Runs with MACE-MPA-0 in MACE 0.3.16 determine at which share of P replaced by Nb the lattice parameter a of KAg2PS4 (I-42m) equals 6.608 Å, within 0.002 Å. The available runs cover 0, 33.3, 66.7 and 100 % and no other settings.

The search begins at 66.7 %, with a result of 6.640 Å. Too high, and with only one run the right direction is unclear, so we probe 100 %, which returns 6.642 Å.

Reversing the direction, we try 33.3 % and get 6.607 Å. This lies within the tolerance of the target, so the search ends here.